Using rVV10 in the unnamed plane-wave code, the mean nearest-neighbour distance of 9 crystals that contain magnesium is calculated one candidate at a time until one lies within 0.030 Å of 2.232 Å. For all candidates, the mean atomic mass is known in advance:

| candidate | mean atomic mass (u) |
|---|---|
| MgPbSe2 (P3m1) | 97 |
| MgPb3O4 (P4/mmm) | 89 |
| MgO (wurtzite) | 20 |
| MgSn3O4 (P4mm) | 56 |
| MgAu (CsCl type) | 111 |
| Mg3GeO4 (Cm) | 26 |
| MgPbO2 (P4mm) | 66 |
| MgCdPb2O4 (I4mm) | 77 |
| MgSiGe2O5 (P3m1) | 31 |

Among crystals that contain magnesium, a higher mean atomic mass has mostly gone with a larger mean nearest-neighbour distance in earlier results, and the search uses this as a guide.

A first calculation for MgSn3O4 gives 2.166 Å. The result falls short of the target. The next candidate therefore has a higher mean atomic mass: MgPbO2 (66 u), which gives 2.161 Å. Against the rule of thumb, the value for MgPbO2 departs from the target. The mean atomic mass is therefore only a partial guide, and the search continues. Being below the target, this calls for a higher mean atomic mass. MgPb3O4, at 89 u, gives 2.261 Å. With a result inside the tolerance, this is the crystal sought, found after three runs.